The strain along [0001] under uniaxial stress required for the Fermi velocity of NbMoN2 (P-3m1) to reach 5.808 ×10⁵ m/s, within a tolerance of 0.008 ×10⁵ m/s, is located by a series of PBE runs in VASP. Only the settings 0, +1, +2 and +3 % were accessible to the calculations.

At 0 %, a value of 5.838 ×10⁵ m/s is obtained. The value from the first run at an extreme setting was found to be too high, which left settings on one side only. +1 % was taken next and gave 5.829 ×10⁵ m/s. Linear estimation based on the last two runs gives a setting of about +3.3 %. The run at +3 %, the closest available, results in 5.726 ×10⁵ m/s. With the target enclosed by the results at +1 % and +3 %, the next calculation is made at +2 %, between the two, and gives 5.790 ×10⁵ m/s. No setting meets the tolerance. The neighbouring settings +1 % and +2 % give results either side of the target of 5.808 ×10⁵ m/s, but neither lies close enough. The nearer is +2 %, with 5.790 ×10⁵ m/s, and a straight line between the two results reaches 5.808 ×10⁵ m/s at about +1.5 %.

The runs are summarized below in chronological order.

```
strain (%)  mean Fermi velocity (×10⁵ m/s)
0                                    5.838
1                                    5.829
3                                    5.726
2                                    5.790
```